Screening of films with (100) faces for a target value of work function

This search concerns 10 films with (100) faces, of which one with a work function within 0.070 eV of 3.503 eV is to be found. Each candidate is evaluated separately in SIESTA 5.4.2 with PBEsol. The following values of mean nearest-neighbour distance were taken from earlier calculations on the candidates.

| candidate | crystal structure | film | mean nearest-neighbour distance (Å) |
|---|---|---|---|
| NbW3Mo(100) | – | 13 Å, Nb at the surface | 2.6734 |
| NiPdGe2(100) | Pmn2_1 | 7.0 Å | 2.3782 |
| YPt(100) | Pnma | 10.4 Å | 2.8285 |
| RuW3Mo(100) | – | 13 Å, Ru at the surface | 2.6038 |
| Li4NiPdAs4(100) | C2/m | 6.3 Å | 2.5294 |
| NaYBi(100) | I4/mmm | 7.2 Å | 3.1413 |
| Ni2Cu3(100) | C2/m | 10.8 Å | 2.4198 |
| Ag3Sn(100) | Pmmn | 9.6 Å | 2.9246 |
| SrRu2As2(100) | I4/mmm | 8.3 Å | 2.5695 |
| CoNiSi4(100) | C2/m | 6.2 Å | 2.2791 |

Among films with (100) faces, a larger mean nearest-neighbour distance has mostly been found together with a smaller work function in earlier results, and the search is guided accordingly. A first calculation for Ni2Cu3(100) gave a work function of 4.614 eV. As the last result is too high, NbW3Mo(100), with a larger mean nearest-neighbour distance (2.6734 Å), was calculated next and gave 3.194 eV. A linear estimate from the last two points places the target near a mean nearest-neighbour distance of 2.6182 Å. The closest remaining candidate is RuW3Mo(100), at 2.6038 Å, which yielded 4.421 eV. The range from 2.6038 Å to 2.6734 Å is indicated for the mean nearest-neighbour distance of the wanted crystal by the results so far and by the rule used to guide the search. No untried candidate is found in that range, so the search is closed without a result. The closest value obtained was that of NbW3Mo(100), 3.194 eV.